On the pressure needed for a given lattice parameter a in GeBi2Te2S2 (I-4m2)

Which pressure gives GeBi2Te2S2 (I-4m2) a lattice parameter a of 5.77 Å, within 0.01 Å, is determined here by calculations with PBEsol in the unnamed plane-wave code. Runs could be performed at 0, 2, 4, 6 and 8 GPa and at no other settings.

At 0 GPa, the first run yields 5.84 Å. The value so far was too high. Since pressure usually shortens the lattice parameters, the next run moved to 2 GPa, which gave 5.77 Å. The result falls within the tolerance, which concluded the search.